Tuning the transverse strain of BaS (rock salt) by strain along [001] under uniaxial stress

At what strain along [001] under uniaxial stress does the transverse strain of BaS (rock salt) reach 0.317 %, within 0.030 %? To be settled by PBE calculations in VASP. We are restricted to -2, -1, +1 and +2 %. Any other setting cannot be run.

Began at +1 % and got -0.154 %. As the value is too low and a crystal that is stretched in one direction usually shrinks across it, the search moves to -2 %. This gives 0.319 %. This is close enough to 0.317 %, so the search ends here, after two runs.